The search concerned MgAlGaO4 (R3m): at which pressure would its volume per atom be 10.63 Å³, within 0.03 Å³? It was carried out with PET-OMat-S in UPET 0.3.1. No settings other than 0, 3, 6 and 9 GPa could be used for the runs.

The search began at 6 GPa, where the value came out at 10.30 Å³. Because pressure lowers the volume per atom, and the value up to this point was too low, 0 GPa was taken as the next setting. It yielded 10.65 Å³.

With this value inside the tolerance, the search was complete after two runs. An interpolation between the runs placed a value of exactly 10.63 Å³ at about 0.34 GPa.